Tuning the strain normal to the plane of CeO2 (fluorite) by biaxial strain in the (001) plane

For CeO2 (fluorite), the biaxial strain in the (001) plane giving a strain normal to the plane of -0.590 %, within 0.060 %, is located through PET-OMat-S+D3(BJ) calculations in UPET 0.3.1. The answer must come from runs at -1, -0.5, +0.5 and +1 %, since these are the only settings that can be computed.

The search begins at -1 %, with a result of 0.583 %. The current value is too high, and a crystal that is stretched in a plane usually gets thinner across it. The search therefore moves to +0.5 %. The result there is -0.299 %. A straight line through the last two runs reaches the target near +0.99 %. The nearest available setting, +1 %, gives -0.579 %. At +1 %, with -0.579 %, the target of -0.590 % is met. The search took three runs.